Finding the pressure at which MoO3 (Cmcm) reaches a given density

Consider MoO3 (Cmcm). Calculations with rev-vdW-DF2 in Quantum ESPRESSO are used to find the pressure at which its density equals 4.928 g/cm³, to within 0.020 g/cm³. We are restricted to the settings 0, 1, 2 and 4 GPa, and no other runs can be performed.

We begin at 0 GPa and obtain 4.666 g/cm³. At this stage the value is too low. It is known that pressure raises the density, and so the setting 2 GPa should bring the value closer to the target. The run gives 4.922 g/cm³. That is close enough to 4.928 g/cm³ to meet the tolerance, and the search is therefore finished.